The aim is to find which of 11 crystals that contain rubidium has an elastic constant C33 of 229.3 GPa, within 9.0 GPa. The elastic constant C33 is calculated for one candidate at a time with r2SCAN in the unnamed plane-wave code.

Earlier calculations provide the formation energy of each candidate, as listed below.

```
candidate    structure  formation energy (eV/atom)
Rb2KNb3O9         P3m1                      -2.725
Rb2TaNbO6       P4/mmm                      -2.754
RbGe2AsBr2       P-6m2                      -0.614
ThRb2F6          P-62m                      -3.880
Rb3W2Cl9      P6_3/mmc                      -1.584
RbMgBi          P4/nmm                      -0.619
Rb3Mo2Cl9     P6_3/mmc                      -1.711
RbKSn2O3          R-3m                      -1.577
Rb2KTaNb2O9       P3m1                      -2.768
Rb2KTa2NbO9       P3m1                      -2.814
RbSr2AsBr2       P-6m2                      -1.855
```

The choice was guided by earlier results for crystals that contain rubidium, among which those with a higher formation energy mostly have a lower elastic constant C33. The first calculation, for Rb3W2Cl9, gives 33.3 GPa. This is too low, so a crystal with a lower formation energy is next: Rb2KTa2NbO9, whose formation energy is -2.814 eV/atom. It gives 252.8 GPa. A straight line through the last two results puts the target at a formation energy of about -2.682 eV/atom. Of the remaining candidates, Rb2KNb3O9 comes nearest (-2.725 eV/atom), and it gives 212.6 GPa. Because this is too low, we move to a lower formation energy and calculate Rb2KTaNb2O9, whose formation energy is -2.768 eV/atom. This gives 230.9 GPa. This crystal is therefore the one the search was looking for.